## SiO2 (C222_1): finding the biaxial strain in the (001) plane that gives a chosen minimum direct gap

At what biaxial strain in the (001) plane does the minimum direct gap of SiO2 (C222_1) reach 7.462 eV, within 0.006 eV? Calculations with HSE06 in VASP 6.6.1 answer this question. Only the settings -1, -0.5, 0, +0.5 and +1 % can be computed.

The search starts at 0 %, where the value is 7.434 eV.
The first result is too low. A second run at +0.5 % is needed to see the trend, and it gives 7.405 eV.
The last two runs define a straight line. It meets the target at roughly -0.48 %, so the next run is at -0.5 %. The value is 7.464 eV.
This meets the target of 7.462 eV within the tolerance. The search stops after three runs.

All of these runs are collected in the following table. They appear in the order in which they were carried out.

```
strain (%)	minimum direct gap (eV)
0	7.434
0.5	7.405
-0.5	7.464
```